The aim is to find the thickness of a film with (11-20) faces at which the mean nearest-neighbour distance of Si3C (P3m1) comes to 1.9916 Å, within 0.0009 Å. Calculations with CHGNet 0.3.0 in the chgnet package are used for this. Calculations are possible at 6.7, 8.4, 10.1 and 11.8 Å and at no other settings.

The first run, at 11.8 Å, gives 1.9978 Å.

The first value, obtained at the extreme setting, exceeds the target. Only one side is left open, and the next run, with 10.1 Å, gives 1.9934 Å.

The change was in the right direction but too small. A run further on, at 8.4 Å, gives 1.9910 Å.

The target is 1.9916 Å, and this result falls within the tolerance. The search ends after three runs.